We ask which of 10 crystals of space group P4/mmm that contain silver has a minimum optical phonon frequency of 78.5 cm⁻¹, within 3.0 cm⁻¹. We compute the minimum optical phonon frequency for one candidate at a time with PET-OMAD-S in UPET. Earlier calculations give the bulk modulus of each candidate, as listed below.

```
candidate	bulk modulus (GPa)
InAg6Pb	86.3
Cu2AgPd	149.4
Ag6AsP	110.2
TiAgIr2	242.4
CsAg4Se3	34.1
InAg6Au	112.1
CdCu2Ag	117.0
Al3Ag	90.2
Sr2AgCBr	45.4
LiAgCl2	46.4
```

The choice of candidates follows a trend in earlier results for crystals of space group P4/mmm that contain silver. There, a higher bulk modulus mostly comes with a higher minimum optical phonon frequency. The search begins with CdCu2Ag. Its minimum optical phonon frequency is 94.6 cm⁻¹. This exceeds the target. The next candidate has a lower bulk modulus. We choose Al3Ag, with 90.2 GPa, which yields 79.5 cm⁻¹. It matches 78.5 cm⁻¹ within the tolerance. The search ends after two runs.